**Finding the biaxial strain in the (001) plane at which TiSi2O6 (C2) attains a chosen band gap**

I sought the biaxial strain in the (001) plane at which the band gap of TiSi2O6 (C2) reaches 4.23 eV within 0.01 eV, using PBEsol calculations in VASP. Calculations can be carried out only at the following settings: -1.6, -0.8, 0, +0.8 and +1.6 %.

The initial calculation at 0 % resulted in 4.27 eV. The result is too high, but one point cannot show the direction of change, so I added a run at +1.6 %. This gave 4.21 eV. The last two runs, joined by a straight line, point to about +1.07 %. At +0.8 %, the closest available setting, I obtained 4.24 eV. The result agrees with the target within the tolerance, and the search was complete after three runs.